Which of the crystals that contain tin has the wanted longitudinal speed of sound

Here the question is which of 11 crystals that contain tin gives a longitudinal speed of sound of 2.02 km/s. A deviation of 0.20 km/s is allowed. The longitudinal speed of sound is calculated candidate by candidate, using PBE in the unnamed plane-wave code.

The volume per atom of every candidate is known from earlier calculations. Here they are.

\begin{tabular}{lrr}
\hline
candidate & structure & volume per atom (Å³) \\
\hline
KSn2BiO6 & Fm-3m & 13.713 \\
Ge3SnTe2SeS & Pm & 26.950 \\
Ti3SnO8 & C222 & 12.371 \\
Cu3Au5Sn8 & C2/m & 22.090 \\
Ge7Sn & P-43m & 25.428 \\
Mg2SnSe3 & P-3m1 & 23.373 \\
KLaSn2O6 & P4/mmm & 13.849 \\
GeSn5N8 & Pm & 16.233 \\
SnSe2 & I-42d & 34.597 \\
Mg2SnO4 & Imma & 11.953 \\
Si2Ge3SnN8 & R-3m & 10.171 \\
\hline
\end{tabular}

The choice is guided by earlier results. In crystals that contain tin, the volume per atom and the longitudinal speed of sound mostly move in opposite directions. A larger volume per atom points to a lower longitudinal speed of sound.

The first calculation is for Mg2SnO4. It gives a longitudinal speed of sound of 6.93 km/s. That is too high. So the next crystal should have a larger volume per atom. The choice is Ge3SnTe2SeS, with a volume per atom of 26.950 Å³. It gives 2.94 km/s. The value is too high. The next crystal, SnSe2, has a larger volume per atom: 34.597 Å³. It gives 2.02 km/s. This is the crystal we were looking for.